# Matching a required volume per atom within a set of crystals of space group P6/mmm

This search targets a volume per atom of 18.874 Å³ (within 1.000 Å³) among 13 crystals of space group P6/mmm. I calculate candidates one by one with r2SCAN in VASP 6.6.1. The following table lists the mean atomic mass of all candidates, which is known beforehand.

```
candidate  mean atomic mass (u)
BaSi2                     64.50
BaSb2                    126.95
BaTl2                    182.03
SiSb                      74.92
ScNbB4                    30.18
MgCo6Ge6                  62.59
SrSi2                     47.93
In2Tl                    144.67
CaAl2                     31.35
Hf4Al3                   113.56
CaSi2                     32.08
HfB2                      66.70
LuNi5                     78.07
```

Earlier results for crystals of space group P6/mmm show that those with a higher mean atomic mass mostly have a larger volume per atom. I use this trend to guide the choice of the next candidate.

1. LuNi5 is calculated first and gives 12.951 Å³.
2. The value lies below the target, so I select Hf4Al3, with a higher mean atomic mass of 113.56 u. I find 18.959 Å³.

I therefore take this crystal as the one I was looking for, since its result meets the target within the tolerance. In total I made two runs.